The task is to find, among 12 crystals of 5 elements, a crystal with a band gap of 1.12 eV, within 0.04 eV. Candidates are calculated one at a time with PBE+D3 in GPAW. All structures were relaxed with PBE before these calculations.

The table below gives the known mean atomic mass of each candidate.

| candidate | structure | mean atomic mass (u) |
|---|---|---|
| Al2Ga2InAsP4 | Cm | 50.70 |
| MgZnCdHgTe4 | I-4 | 114.14 |
| Al2Ga3SbAs3P | Cm | 64.06 |
| GaIn5SbAs4P | Pm | 91.35 |
| AlGa3In2As5P | P1 | 72.61 |
| AlGa3In2AsP5 | P1 | 57.97 |
| MgZnCdS2O | Cmc2_1 | 47.04 |
| Al4GaInAs4P2 | Pmm2 | 54.51 |
| Rb4Si2GeCS2 | Cm | 54.68 |
| Al2Ga2InAs2P3 | Cm | 55.10 |
| Al2Ga3Sb2As2P | Cm | 68.75 |
| Al2Ga3Sb3AsP | Cm | 73.43 |

In earlier results for crystals of 5 elements, the band gap is mostly smaller when the mean atomic mass is higher. This relation is used to select the next candidate.

Candidate 1 is Al2Ga2InAsP4, and the result is 1.50 eV. The result is too high. The next candidate, Al2Ga3SbAs3P, has a higher mean atomic mass (64.06 u) and gives 0.50 eV. A straight line through the last two results puts the target at a mean atomic mass of about 55.78 u. Of the remaining candidates, Al2Ga2InAs2P3 comes nearest (55.10 u) and gives 1.27 eV. A linear estimate based on the last two results points to a mean atomic mass of about 56.85 u, and AlGa3In2AsP5, the nearest remaining candidate at 57.97 u, yields 1.14 eV. This lies inside the tolerance, which identifies this crystal as the one sought.